At which strain along [110] under uniaxial stress does Mg2SeS (P4/mmm) reach a minimum direct gap of 2.175 eV, within 0.006 eV? We determine this by PBE calculations with SIESTA. The runs can only be carried out at the following settings: -1.5, -0.75, 0, +0.75 and +1.5 %.

The first run, at 0 %, gives 2.230 eV. The result lies above the target. Since one run gives no direction, we probe at +1.5 % and get 2.131 eV. A straight line through the two latest points gives about +0.83 %. We run the nearest available setting, +0.75 %, and get 2.179 eV. This lies within the tolerance around the target of 2.175 eV, so the search ends after three runs.